**Identification of a crystal with a specified formation energy among crystals that contain bismuth**

From a set of 13 crystals that contain bismuth, a crystal with a formation energy of -1.92 eV/atom, within 0.09 eV/atom, is to be found by successive MACE-MPA-0+D3(BJ) calculations with MACE.

Below, the candidates are given with the volume per atom known from earlier calculations.

```
candidate          volume per atom (Å³)
KTi2BiO6 (I-42m)                   11.7
LaBiSe2O (P4/nmm)                  24.0
CuBiSeO (P4/nmm)                   17.1
Bi4Te3Se3 (R3m)                    31.2
LiNbAlBiO6 (Pm)                    12.2
BiIO (P4/nmm)                      24.0
Bi2SI2O (P-4m2)                    27.1
LaAl2BiO6 (P-3m1)                  13.1
ZrPbBi2O6 (R3)                     16.0
BiSb3Te3Se3 (R3m)                  29.4
NbBiO4 (P-1)                       13.8
Mg3Bi2 (P-3m1)                     27.5
Bi2S2ICl (Pmn2_1)                  28.5
```

The choice of candidates is guided by earlier results for crystals that contain bismuth, in which those with a larger volume per atom mostly show a higher formation energy. The first candidate, CuBiSeO, yields a formation energy of -0.79 eV/atom. Since this result is too high, a crystal with a smaller volume per atom is selected next: KTi2BiO6, with 11.7 Å³, which gives -2.61 eV/atom. The target is estimated at a volume per atom of about 13.7 Å³ by a straight line through the last two points, and NbBiO4, with 13.8 Å³, is the closest remaining choice. It gives -2.28 eV/atom. A straight line through the last two results places the target at a volume per atom of about 16.1 Å³. Of the remaining candidates, ZrPbBi2O6 (16.0 Å³) lies closest and gives -1.98 eV/atom. With this value, the target of -1.92 eV/atom is reached, and this crystal was taken as the answer after four runs.